What we set out to find was the biaxial strain in the (001) plane that brought the mean nearest-neighbour distance of K2TaNbO6 (P4/mmm) to 2.1719 Å within 0.0010 Å, using PBEsol calculations in VASP. Only the settings -1, 0, +1 and +2 % are admissible for the calculations.

We opened with a run at 0 %. It returned 2.1571 Å.

Since stretching a crystal usually moves its atoms apart, and our value was too low, we went to +2 % next. It came out at 2.1716 Å.

That fell inside the tolerance, and we were done after two runs.